We search for the strain along [001] under uniaxial stress that brings the minimum direct gap of K2PtCl4 (P4/mmm) to 1.710 eV ± 0.006 eV. All runs use vdW-DF-cx in SIESTA. Calculations can be done at -1.5, -0.75, 0, +0.75 and +1.5 % only.

We start at 0 %. The result is 1.740 eV. The result exceeds the target. With one point the direction is unknown, so we try −1.5 %, which gives 1.679 eV. From a straight line through the last two points, the target lies at about −0.74 %. The run at −0.75 % gives 1.709 eV. This is within the tolerance, so the search ends.

Runs, in the order they were made:

| strain (%) | minimum direct gap (eV) |
|---|---|
| 0 | 1.740 |
| −1.5 | 1.679 |
| −0.75 | 1.709 |